At what biaxial strain in the (001) plane does YNiBi (half-Heusler) have a mean nearest-neighbour distance of 2.7279 Å, to within 0.0040 Å? I find out with calculations in UPET 0.3.1, using PET-OMAD-S. The available settings are limited to -3, -1.5, 0, +1.5 and +3 %. No other settings can be run.

At 0 % the result is 2.7674 Å. So far the result is too high. It is known that stretching a crystal usually moves its atoms apart. This points me to -3 %, and that run gives 2.7266 Å. This is within the tolerance, so I stop here. Interpolation between the runs puts exactly 2.7279 Å at about -2.90 %.